At which pressure does the volume per atom of Sr3ZrTi2O9 (P4/mmm) reach 12.591 Å³, within 0.030 Å³? Calculations with PET-MAD-S 1.6 in UPET 0.3.1 answer this. The runs are limited to 0, 2, 4 and 8 GPa.

We start at 0 GPa. The result is 12.743 Å³.

So far the result is too high. Since pressure lowers the volume per atom, the next run uses 4 GPa. The result is 12.464 Å³.

Drawing a straight line through the last two results gives about 2.2 GPa. The nearest setting we can use is 2 GPa. There the value is 12.599 Å³.

This falls within the tolerance of the target value, 12.591 Å³. The search ends after three runs.